We looked for a crystal with a band gap of 0.740 eV, within 0.100 eV, among 14 crystals that contain lead. Each candidate was calculated in turn with LDA in GPAW. The atomic positions and cells had been relaxed with PBEsol before the present calculations were made.

Before the search, the mean atomic mass of every candidate was available. These values are listed in the table that follows.

| candidate | structure | mean atomic mass (u) |
|---|---|---|
| BaZr2PbO6 | I4mm | 62.30 |
| CdPb5Te6 | C2/m | 159.50 |
| GePbSeS | Pmc2_1 | 97.72 |
| CaZr2PbO6 | Amm2 | 52.57 |
| CaHfSnPbO6 | F-43m | 64.05 |
| GePb2Te3 | P3m1 | 144.97 |
| SiSnPb | C2/m | 118.00 |
| Pb3TeSeS | P3m1 | 143.37 |
| Si3PbO8 | C2 | 34.95 |
| SnPbO3 | P4mm | 74.78 |
| Sn2Pb4P2O13 | Imm2 | 63.63 |
| TiPbSe3 | P4mm | 98.40 |
| TiSnPb2O6 | P4mm | 67.70 |
| HfTi2Pb3O9 | Cm | 69.32 |

The selection was guided by earlier results for crystals that contain lead, in which the band gap was mostly smaller where the mean atomic mass was higher.

A first calculation, for CdPb5Te6, gave a band gap of 0.194 eV.

This was too low, so a crystal with a lower mean atomic mass was taken next: GePb2Te3, whose mean atomic mass was 144.97 u. It gave 0.393 eV.

By a linear estimate through the last two results, the target lay at a mean atomic mass of about 119.63 u. Of those not yet calculated, SiSnPb, at 118.00 u, came closest. It gave 0.000 eV.

For SiSnPb, the value moved away from the target rather than toward it. This showed that the mean atomic mass did not decide everything, and the search was continued. As the value was below the target, GePbSeS was calculated next, having a lower mean atomic mass, 97.72 u. It gave 0.701 eV.

With this, the crystal in question had been found, and the search concluded.